The objective was a density of 7.21 g/cm³ (tolerance 0.03 g/cm³) for WSiGe2O8 (Immm), adjusted through the biaxial strain in the (001) plane. Runs were done in UPET with PET-MAD-S 1.6. Runs were possible only at -2.4, -1.2, 0, +1.2 and +2.4 %.

A first calculation at 0 % returned 7.08 g/cm³. The last result was too low. The next setting, -2.4 %, was chosen on the side indicated by the fact that stretching a crystal usually lowers its density. It gave 7.37 g/cm³. A linear estimate from the last two results put the target at about -1.1 %. The run was made at -1.2 %, the closest setting, and gave 7.22 g/cm³. This satisfied the target value, 7.21 g/cm³, within the tolerance. The search was stopped after three runs.